For SiGe (Pmma), the question is which biaxial strain in the (001) plane brings the density to 3.76 g/cm³ within 0.01 g/cm³. Calculations with PBE in VASP 6.6.1 were used to find out. The calculations were limited to the settings -1, -0.5, 0, +0.5 and +1 %. Any answer therefore refers to one of these values rather than to a point in between.

The search began with a run at 0 %, giving 3.81 g/cm³. It is known that stretching a crystal usually lowers its density. As the result up to this point was too high, this pointed towards +0.5 %, which gave 3.79 g/cm³. A straight line through the last two runs reaches the target at about +1.25 %. The nearest available setting is +1 %, which gives 3.76 g/cm³. This lies close enough to the target of 3.76 g/cm³, and the search was therefore stopped after three runs.